## Screening crystals of four elements for a target Young's modulus

We are looking for a crystal with a Young's modulus of 121 GPa, give or take 7 GPa, among 9 crystals of four elements. Each candidate is calculated in turn with PET-OMAD-S+D3(BJ), using UPET 0.3.1.

Values of mean nearest-neighbour distance already calculated for the candidates:

```
candidate           mean nearest-neighbour distance (Å)
Zn2SiSnN4 (Pc)                                     1.85
MgBeHgS3 (P3m1)                                    2.25
Zn3Bi2S2Cl8 (C2/m)                                 2.53
Mg2ZnCdTe4 (P3m1)                                  2.70
Sb2TeSeS (R3m)                                     2.79
Al2Cu2SeS3 (C2)                                    2.26
YSc2AlN4 (Cm)                                      2.14
NaInW2O8 (P2)                                      1.90
Al3SbAsP (Imm2)                                    2.44
```

Earlier results for crystals of four elements show that those with a larger mean nearest-neighbour distance mostly have a lower Young's modulus, which guides the choice here.

Starting with Mg2ZnCdTe4: 35 GPa.

As the result is below the target, the next candidate should have a smaller mean nearest-neighbour distance. Al3SbAsP, at 2.44 Å, comes out at 85 GPa.

On a straight line through the last two results, the target would lie at a mean nearest-neighbour distance of roughly 2.25 Å. Among the remaining candidates MgBeHgS3 comes closest, with 2.25 Å. It gives 55 GPa.

MgBeHgS3 does not follow the rule of thumb: its result is further from the target. Mean nearest-neighbour distance alone is not enough to guide the choice, and we go on. As the result is below the target, the next candidate should have a smaller mean nearest-neighbour distance. NaInW2O8, at 1.90 Å, comes out at 120 GPa.

That is the one. Four runs in all.